The task is to find, among 13 crystals that contain oxygen, a crystal whose density is 8.4 g/cm³ to within 0.1 g/cm³. The density is computed with SCAN in VASP, one crystal after another.

As a guide we use the mean atomic mass, known for all candidates and listed below.

```
candidate           mean atomic mass (u)
SrWO4 (I4_1/a)                     55.91
WO3 (P6/mmm)                       57.96
ZrPbBi2O6 (Pmm2)                   81.24
AlInO3 (R3m)                       37.96
Sr3PbO4 (Pm-3m)                    66.76
SrZr2PbO6 (P4/mmm)                 57.33
SnPbBi2O6 (Pmm2)                   83.99
Mg2ScTaO6 (Pmm2)                   37.05
LaLuO3 (P3m1)                      72.38
LiInO2 (R-3m)                      38.44
Sr2HfRuO6 (P4/mmm)                 55.08
Mg4HfSiO8 (F-43m)                  30.84
LaFeAsO (P4/nmm)                   71.42
```

Among crystals that contain oxygen, a higher mean atomic mass has so far mostly gone with a higher density. This guides the choice of the next candidate.

For SrWO4, the first crystal we calculate, the density is 6.4 g/cm³.

The result is below target, so ZrPbBi2O6, with a higher mean atomic mass of 81.24 u, is next. It gives 7.8 g/cm³.

With the value too low, the next choice is SnPbBi2O6, which has a higher mean atomic mass of 83.99 u and gives 8.3 g/cm³.

This crystal matches the target of 8.4 g/cm³, and the search ends after three runs.